The biaxial strain in the (0001) plane at which the minimum direct gap of Na2BiSbO6 (R3) equals 1.985 eV, to within 0.010 eV, is found by calculations in Quantum ESPRESSO with PBE+D3. Before these calculations, the structures were relaxed with r2SCAN. Only the following settings are available for calculation: -1, -0.5, 0, +0.5 and +1 %.

At 0 %, the first run yields 1.875 eV. Too low, direction unknown. Second run at +0.5 %: 1.814 eV. A straight line through the last two runs reaches the target at about -0.90 %. The nearest available setting is -1 %, which gives 1.991 eV. This meets the target 1.985 eV within the tolerance. The search ends, having taken three runs.